The target is a strain normal to the plane of 0.7 % for AlPbH2O2F3 (P-1), with a tolerance of 0.2 %. The setting varied is biaxial strain in the (001) plane. Each run is a PBE calculation in Quantum ESPRESSO. Only -2.4, -1.2, +1.2 and +2.4 % can be used as settings.

The first calculation is done at +1.2 %. It gives −0.7 %. The value so far is too low. It is known that a crystal that is stretched in a plane usually gets thinner across it. The next setting is therefore −1.2 %. It gives 0.8 %. The search ends here, after two runs. The result is within the tolerance. The setting for exactly 0.7 % is about −1.04 %, by interpolation between runs.